## Searching over the biaxial strain in the (001) plane for a target minimum direct gap in AlGa4As5 (I-4)

In this example we ask at which biaxial strain in the (001) plane the minimum direct gap of AlGa4As5 (I-4) reaches 1.26 eV, within 0.01 eV. We answer the question with calculations using r2SCAN in GPAW 26.7.0. Only the settings 0, +0.5, +1 and +1.5 % are available for the calculations.

At +1.5 %, the calculated value is 1.10 eV. With the first run at an end of the range and its result too low, the remaining candidates lie on one side. +1 % is run next and gives 1.18 eV.

A straight line through the last two results reaches the target at about +0.50 %. The nearest available setting is +0.5 %, which gives 1.26 eV. This is within the tolerance of the target, so the search ends here after three runs.